There are 10 crystals that contain titanium to choose from, and the goal is a static permittivity of 22 within 3. Candidates are calculated in turn with r2SCAN+D3(BJ)-ATM in the unnamed plane-wave code. The table lists the minimum direct gap for each candidate, as obtained in earlier calculations.

| candidate | minimum direct gap (eV) |
|---|---|
| MgTiO3 (P4mm) | 3.7 |
| TiGeO4 (I-4m2) | 3.1 |
| TiSnO4 (I4_1md) | 2.2 |
| Ti2SiGeO8 (I-4m2) | 3.2 |
| BaSrTi2O6 (R3m) | 2.6 |
| TiO2 (Fd-3m) | 3.8 |
| Sr2TiO4 (I4/mmm) | 2.6 |
| TiZnO3 (R-3) | 3.5 |
| BaTiO3 (R3m) | 3.2 |
| Sr2ZrTiO6 (I4/m) | 3.2 |

Earlier results for crystals that contain titanium show that those with a larger minimum direct gap mostly have a lower static permittivity. That guides the choice of the next candidate. I started with BaSrTi2O6 and got a static permittivity of 87. That is too high, so the next pick has a larger minimum direct gap: MgTiO3, with 3.7 eV. It gives 13. From the last two results, the linear estimate is a minimum direct gap of about 3.6 eV. Among those left, TiZnO3 is nearest with 3.5 eV. It gives 24. With this result inside the tolerance, the search is complete after three runs.